Calculations with GFN1-xTB in tblite 0.8.0 were used to find the biaxial strain in the (0001) plane at which the band gap of WS2 (P6_3/mmc) is 1.19 eV, within 0.05 eV. The setting can only take the values 0, +1.5, +3 and +4.5 %.

Starting at 0 % gives 1.85 eV. Result of the first run is too high, and it was taken at the outermost setting. The search therefore continues on the only side left, with +1.5 %, giving 1.52 eV.

Fitting a line through the last two results puts the target near +3.0 %. I ran the nearest setting, +3 %: 1.19 eV. That is close enough to 1.19 eV to be within the tolerance, so no further runs are needed.